**AlGa4Sb3AsP (Cm): setting the band gap by means of strain along [001] under uniaxial stress**

This section describes a search for the strain along [001] under uniaxial stress that brings the band gap of AlGa4Sb3AsP (Cm) to 0.32 eV, within 0.02 eV. All runs use PBE+D4 in CP2K. The geometries were taken from an earlier relaxation carried out with PBE. The set of admissible settings is restricted to -3, -1.5, 0 and +3 %.

Starting at 0 %, the value obtained is 0.18 eV. Being below the target, this result calls for a second run to show the direction of change. At +3 %, the value is 0.00 eV. Fitting a straight line to the two most recent runs gives an estimate of about -2.3 %. The nearest setting that can be used is -3 %, where the result is 0.33 eV. This result is within the tolerance, and the search ends after three runs.